Which of 10 crystals that contain tin has a maximum zone-centre phonon frequency without LO shift of 1636.46 cm⁻¹, within 30.00 cm⁻¹? We calculate the maximum zone-centre phonon frequency without LO shift for one candidate at a time with PBEsol in the unnamed code. The table below lists the volume per atom of each candidate from earlier calculations.

| candidate | structure | volume per atom (Å³) |
|---|---|---|
| Ti3SnO8 | Immm | 10.802 |
| Ru4Si3Sn | R3 | 13.971 |
| PdPtSn2 | P-3m1 | 19.902 |
| MgCu2SnSe4 | I-42m | 23.603 |
| ZnSn2H6 | I4/mmm | 10.585 |
| GeSn2Pb5 | P3m1 | 37.105 |
| AgAu2Sn | P-6m2 | 21.143 |
| MnNiSn | P6_3/mmc | 14.361 |
| HfTiSn2O6 | I4mm | 13.285 |
| ZrSnO3 | R3m | 14.453 |

Earlier results for crystals that contain tin suggest a rule. Those with a larger volume per atom mostly show a lower maximum zone-centre phonon frequency without LO shift, and this steers the choice.

1. The search begins with Ti3SnO8, which gives 775.29 cm⁻¹.
2. We need a higher value and therefore a smaller volume per atom. The next candidate, ZnSn2H6 (10.585 Å³), yields 1620.08 cm⁻¹.

The result matches the target of 1636.46 cm⁻¹, so this is the crystal sought. The search ends after two runs.